The task is set for GeSnO4 (Cmmm). At which pressure does its minimum direct gap come to 0.40 eV, within 0.03 eV? Calculations with rev-vdW-DF2 in CP2K are used to answer this. The runs are limited to 0, 2.5, 5 and 7.5 GPa.

First, 7.5 GPa is tried. It gives 0.76 eV. Too high a value was returned by the first run. That run had been made at an extreme setting. For this reason the remaining candidates all lie on one side, and 5 GPa is taken next. The result is 0.63 eV. A straight line through the last two results points to about 0.6 GPa. The closest available setting, 0 GPa, gives 0.35 eV. The target lies between the results at 0 GPa and 5 GPa. So 2.5 GPa is tried next, between them. It gives 0.49 eV. Between 0 GPa and 2.5 GPa, no further settings are available. The target of 0.40 eV falls between their results, but neither is within the tolerance. The closer value, 0.35 eV, is given by 0 GPa. By a straight line between the two results, the target would be reached at about 0.9 GPa.